A target shear modulus among crystals of space group Pm that contain phosphorus

Here we have 14 crystals of space group Pm that contain phosphorus, and we want the one whose shear modulus is 52 GPa, give or take 2 GPa. The shear modulus of each candidate gets calculated with PET-OMat-S in UPET, one after the other. From earlier calculations we already know the mean nearest-neighbour distance of each candidate:

\begin{tabular}{lr}
\hline
candidate & mean nearest-neighbour distance (Å) \\
\hline
Li6VPO8 & 1.7682 \\
Al3GaP2N2 & 2.0464 \\
Al4B4P3N5 & 1.7790 \\
AlGa3SbAs2P & 2.4693 \\
Al3In5Sb6AsP & 2.6571 \\
Al6As5P & 2.4491 \\
Be2Ge2AsP3 & 2.2409 \\
Ga3In3SbAs4P & 2.5431 \\
Ru3W3P2 & 2.4606 \\
Al5GaAs5P & 2.4503 \\
Al4GaInB2P8 & 2.2120 \\
FeMoPbP & 2.4322 \\
Al2Ga4P3N3 & 2.0691 \\
Al3InAs2P2 & 2.4266 \\
\hline
\end{tabular}

Because earlier results for crystals of space group Pm that contain phosphorus show a larger mean nearest-neighbour distance mostly paired with a lower shear modulus, the mean nearest-neighbour distance guides which candidate to try.

Starting with Al3InAs2P2, we get a shear modulus of 39 GPa. The result lies below the target. The next candidate therefore has a smaller mean nearest-neighbour distance, namely Be2Ge2AsP3 at 2.2409 Å, and gives 53 GPa. This is the crystal that meets 52 GPa, and we stop.